### Which biaxial strain in the (100) plane gives WSeS (Cm) the wanted in-plane stress?

For WSeS (Cm), the task is to find the biaxial strain in the (100) plane at which the in-plane stress comes to 2.0 GPa, give or take 0.4 GPa. The runs were done with PBE+D3(BJ) in VASP. Since the calculations can only be done at -1.6, -0.8, +0.8 and +1.6 %, the question really comes down to which of these settings gets closest.

At -1.6 %, the starting point, the result is -4.5 GPa. The current result is too low, and more stretching needs more tensile stress. Putting those two together, the next setting to try was -0.8 %. It gave -2.2 GPa. The last two points, joined by a straight line, hit the target at about +0.66 %. The nearest setting to that is +0.8 %, which comes out at 2.0 GPa. That is close enough to 2.0 GPa, so no further runs were needed.